The aim of this numerical experiment is to find the pressure at which the lattice parameter c of AlAuCl4 (C2/m) reaches 6.799 Å, within 0.020 Å, using PBE+D3(BJ) calculations in VASP. Only the settings 0, 1, 2, 3 and 4 GPa are admissible in the runs, which means that the search proceeds over these values alone.

The first run, at 0 GPa, gives 7.057 Å. As the current result is too high and pressure usually shortens the lattice parameters, the search continues on the side this indicates, with 2 GPa. That run gives 6.862 Å.

From a straight line through the last two points, the target should lie at about 2.6 GPa. The closest setting that can be used is 3 GPa, which yields 6.801 Å. With this value inside the tolerance, the search is complete after three runs.